## Finding a crystal with a set band gap among films with (001) faces

Among 10 films with (001) faces, the aim was a band gap of 1.80 eV to within 0.10 eV. Each candidate was calculated in turn with r2SCAN in the unnamed code.

Earlier calculations had given the mean nearest-neighbour distance for every candidate, as listed below.

```
candidate,crystal structure,film,mean nearest-neighbour distance (Å)
ScN(001),rock salt,11.3 Å,2.1983
AgCl(001),–,"11 Å, Ag at the surface",2.7397
BaO2(001),I4/mmm,6.9 Å,1.8736
NbW2Mo(001),–,"9 Å, Nb at the surface",2.6787
GaInO3(001),C2/m,17.7 Å,1.8916
Sr3SiO(001),Pnma,7.0 Å,2.5974
WGe(001),P2_13,12.5 Å,2.5116
NiSbS(001),P2_13,11.7 Å,2.3818
LaYO3(001),C2/m,22.9 Å,2.2829
Cu4Pt(001),Immm,19.5 Å,2.5103
```

For films with (001) faces, a larger mean nearest-neighbour distance had mostly come with a smaller band gap in earlier results, so the search followed that trend.

1. We started with WGe(001), which gave 0.00 eV.
2. This was too low, so the next candidate had a smaller mean nearest-neighbour distance: ScN(001), at 2.1983 Å. It gave 0.39 eV.
3. The value fell short of the target, so we moved to a smaller mean nearest-neighbour distance and took BaO2(001) (1.8736 Å), which gave 2.95 eV.
4. The value exceeded the target, so we moved to a larger mean nearest-neighbour distance and took GaInO3(001) (1.8916 Å), which gave 1.13 eV.

The results from four runs and the search rule narrowed the mean nearest-neighbour distance of the wanted crystal to between 1.8736 Å and 1.8916 Å. No untried candidate fell inside those bounds, so the search ended without a find. The closest value obtained was 1.13 eV, for GaInO3(001).